Finding a crystal with a given mean nearest-neighbour distance among crystals that contain lanthanum

We are looking for a mean nearest-neighbour distance of 2.683 Å, within 0.040 Å, among 12 crystals that contain lanthanum. The mean nearest-neighbour distance is calculated for one crystal at a time, with r2SCAN in the unnamed code.

The candidates and their known mean atomic mass are as follows.

| candidate | mean atomic mass (u) |
|---|---|
| LaOF (P4/nmm) | 58 |
| La2BeSb2S (P-6m2) | 94 |
| LaAlO3 (P3m1) | 43 |
| LaAgSb2 (P4/nmm) | 123 |
| NaLaHf2O6 (P4/mmm) | 61 |
| LaBC (I4mm) | 54 |
| LaScO3 (I4/mcm) | 46 |
| La2NiSe4 (I4/mmm) | 93 |
| La2YScO6 (P2_1/c) | 51 |
| La2YAl3O9 (P4/mmm) | 39 |
| La3Pt3As4 (I-43d) | 130 |
| LaY (R3m) | 114 |

This trend holds for crystals that contain lanthanum in earlier results: a higher mean atomic mass mostly comes with a larger mean nearest-neighbour distance. It helps us decide which candidate to try. First up is LaScO3, with a result of 2.150 Å. This is too low, so a crystal with a higher mean atomic mass is chosen next: La2NiSe4, with a mean atomic mass of 93 u. It gives 2.634 Å. From the last two results, a straight line points to a mean atomic mass of about 98 u. Among those left, La2BeSb2S is closest with 94 u. The calculation gives 2.708 Å. The result is close enough, so the search can stop here with this crystal.